This search looks for the biaxial strain in the (001) plane that gives YIr2 (cubic Laves) a density of 15.15 g/cm³, within 0.01 g/cm³. All runs use PBEsol in VASP. The available settings are -1.5, -1, -0.5 and 0 %, and no others can be run.

Starting at 0 %, we get 14.93 g/cm³. Given that stretching a crystal usually lowers its density, and with the last value too low, the search moves on to -1 %. That run gives 15.07 g/cm³. A linear estimate based on the last two runs lands at about -1.57 %. The run at the nearest setting, -1.5 %, gives 15.14 g/cm³. With 15.14 g/cm³ at -1.5 %, we are within range of 15.15 g/cm³. The search needed three runs.